We search 8 crystals of space group Pn-3m for a mean nearest-neighbour distance of 2.71 Å. The tolerance is 0.03 Å. Candidates are calculated one after the other with WC in SIESTA.

The table lists the mean atomic mass of each candidate, which is already known.

<table>
<tr><th>candidate</th><th>mean atomic mass (u)</th></tr>
<tr><td>KNa3O2</td><td>23.3</td></tr>
<tr><td>Li2O</td><td>10.0</td></tr>
<tr><td>Cu2S</td><td>53.1</td></tr>
<tr><td>Cu2O</td><td>47.7</td></tr>
<tr><td>Cu2Se</td><td>68.7</td></tr>
<tr><td>Zn3Sb2</td><td>87.9</td></tr>
<tr><td>Ag2O</td><td>77.2</td></tr>
<tr><td>Ag2S</td><td>82.6</td></tr>
</table>

Among crystals of space group Pn-3m, those with a higher mean atomic mass mostly have a larger mean nearest-neighbour distance, according to earlier results. The search uses this trend. A first calculation, for Ag2O, gives 2.05 Å. Below the target, the search moves to a higher mean atomic mass and takes Zn3Sb2 (87.9 u). This gives 2.72 Å. This crystal matches the target of 2.71 Å. No further candidates are needed.